Locating the biaxial strain in the (100) plane at which Sb2Se3 (Pnma) attains a target density

Using VASP 6.6.1 at the PBE+D3(BJ) level, we search for the biaxial strain in the (100) plane at which Sb2Se3 (Pnma) attains a density of 5.958 g/cm³, to within 0.009 g/cm³. Runs are available exclusively at -1.5, -0.75, 0, +0.75 and +1.5 %, and no intermediate settings were examined.

The search begins at 0 %, where the value is 6.056 g/cm³. The present value is too high. Because stretching a crystal usually lowers its density, the appropriate next setting is +1.5 %, and this yields 5.955 g/cm³. Agreement with 5.958 g/cm³ is thus achieved within the tolerance, concluding the search after two runs.